Which of 12 crystals that contain silicon has a mean nearest-neighbour distance of 2.62 Å, within 0.03 Å? The mean nearest-neighbour distance is calculated for one candidate at a time with r2SCAN+rVV10 in VASP. The mean atomic mass is known for all candidates and is given below.

```
candidate          mean atomic mass (u)
Si2Ge11Sn3 (Pm)                   75.70
SiSe2 (CdI2 type)                 62.01
V2Si3Ge (Amm2)                    43.13
Si3GeC4 (Pmm2)                    25.62
ZrSiC2 (R3m)                      35.83
TiSiC2 (P-4m2)                    24.99
SiTe2 (Ibam)                      94.43
TiSiC2 (P3m1)                     24.99
Si3GeC4 (Pm-3m)                   25.62
Si3GeSnC3 (P3m1)                  38.95
ZrSi (rock salt)                  59.65
SiSn (wurtzite)                   73.40
```

To decide which candidate to try, we use what is known about crystals that contain silicon. Earlier results show that those with a higher mean atomic mass mostly have a larger mean nearest-neighbour distance.

Candidate 1 is TiSiC2 (P3m1), with a calculated mean nearest-neighbour distance of 1.91 Å.

Too low. Following the rule of thumb, we pick SiSn, with a higher mean atomic mass of 73.40 u. The result is 2.60 Å.

This crystal meets the target of 2.62 Å within the tolerance. The search ends here, after two runs.